In this part I wanted to find out which of 12 crystals that contain lutetium has a mean nearest-neighbour distance of 2.205 Å, within 0.040 Å. I calculated the mean nearest-neighbour distance for one candidate at a time with PBE in GPAW. The table below lists the mean atomic mass of each candidate, which was already known.

```
candidate     structure  mean atomic mass (u)
LuAsO4         I4_1/amd                    52
Lu2Al3Fe           R-3m                    81
LuMgZn2         Heusler                    83
LuPtSb     half-Heusler                   164
LuIn2Ge          P4/mmm                   119
LuTl3        Cu3Au type                   197
LuFe2B2          I4/mmm                    62
CeLuSn6          P4/mmm                   128
LuAuGe           P6_3mc                   148
LaLuH6             R-3m                    40
LuGaPb             Imma                   151
LuZrSb           I4/mmm                   129
```

I chose the next candidate based on earlier results for crystals that contain lutetium, where a higher mean atomic mass usually comes with a larger mean nearest-neighbour distance.

For LuMgZn2, the first candidate, I got a mean nearest-neighbour distance of 2.917 Å.

The value was too high. I therefore picked LaLuH6, with a lower mean atomic mass of 40 u, and got 2.202 Å.

That meets the target of 2.205 Å within the tolerance, so this is the crystal I wanted, found after two runs.